Search for the biaxial strain in the (111) plane that brings the density of AgCl (rock salt) to 5.498 g/cm³, within 0.005 g/cm³. The values are calculated with PBE in VASP. Only the following settings are available: -3, -2, -1 and 0 %.

The first run is at -1 %. It gives 5.433 g/cm³.

Because stretching a crystal usually lowers its density and the current value is too low, the next setting to try is -3 %. This yields 5.499 g/cm³.

The tolerance is met. The search stops here.